## The density of MgZnCu6 (P4/mmm) as a function of biaxial strain in the (110) plane: work so far

The question for MgZnCu6 (P4/mmm) is at which biaxial strain in the (110) plane its density reaches 7.71 g/cm³, within 0.01 g/cm³. We answer it with CHGNet 0.3.0 calculations in the chgnet package. The available settings are -1.6, -0.8, 0, +0.8 and +1.6 %, and any answer must come from this list.

The search begins at 0 %, with a result of 7.62 g/cm³. Our current value was too low. Physics helps here: stretching a crystal usually lowers its density. That fixes the side of the next setting, −0.8 %, and the run there gave 7.66 g/cm³. Taking a straight line through the last two runs, we expect the target near −1.80 %. The run at −1.6 %, the nearest setting available, gives 7.71 g/cm³. The value is within the tolerance, and we stopped the search at this point, after three runs in total.